The target is a density of 12.55 g/cm³ for Pd3Pt3Si2Ge (P-62m), to within 0.01 g/cm³. The setting varied is biaxial strain in the (0001) plane, and each run uses PBE in VASP. The data cover the settings 0, +1.2, +2.4 and +3.6 % and no others.

A first calculation at +3.6 % returns 12.50 g/cm³. So far the result is too low, and stretching a crystal usually lowers its density. The search therefore moves to +1.2 %, which gives 12.55 g/cm³. Here the result is close enough to 12.55 g/cm³ to fall within the tolerance, which ends the search.